Finding the right share of Cd replaced by Zn for a chosen maximum zone-centre vibration frequency in Cd5HgS6 (Pm)

The aim is to find the share of Cd replaced by Zn that gives Cd5HgS6 (Pm) a maximum zone-centre vibration frequency of 418.4 cm⁻¹, within 2.0 cm⁻¹. This is worked out with a series of calculations using Stillinger-Weber in LAMMPS. The choice is limited to the settings that can actually be calculated, namely 20, 60, 80 and 100 %.

At 80 %, the first calculation comes out at 460.4 cm⁻¹.

The value is above the target, and it is not yet clear which way the setting should change. At 20 % the result is 419.3 cm⁻¹.

This is close enough to the target of 418.4 cm⁻¹, and the search stops.